Finding the biaxial strain in the (0001) plane that gives Si3Ge (P3m1) a target in-plane stress

We look for the biaxial strain in the (0001) plane at which Si3Ge (P3m1) has an in-plane stress of 2.9 GPa, within 0.7 GPa, using LDA calculations in VASP. Calculations are available only at the following settings: -3, -1.5, +1.5 and +3 %.

We start at -3 % and obtain -7.3 GPa.

So far the result is too low. It is known that more stretching needs more tensile stress. The search therefore continues with +1.5 % and obtains 3.2 GPa.

This lies within the tolerance of the target, so the search ends after two runs.

Between the runs, an interpolation places 2.9 GPa at about +1.37 %.